This search concerns MgSe (wurtzite) and its basal-plane lattice thermal conductivity at 300 K. The target is 9.75 W/(m K), with a tolerance of 0.60 W/(m K). The setting to vary is the pressure, and the runs use PBEsol in VASP 6.6.1. Runs can be carried out at 0, 1.5, 3, 4.5 and 6 GPa and at no other settings.

We begin with a run at 0 GPa. This gives 15.34 W/(m K).
With the starting setting at the edge of what is available and its result above the target, the search can only proceed in one direction. It moves to 3 GPa, where the calculation returns 9.43 W/(m K).
The result falls inside the tolerance. The search is complete.
If we interpolate between the runs, exactly 9.75 W/(m K) corresponds to about 2.84 GPa.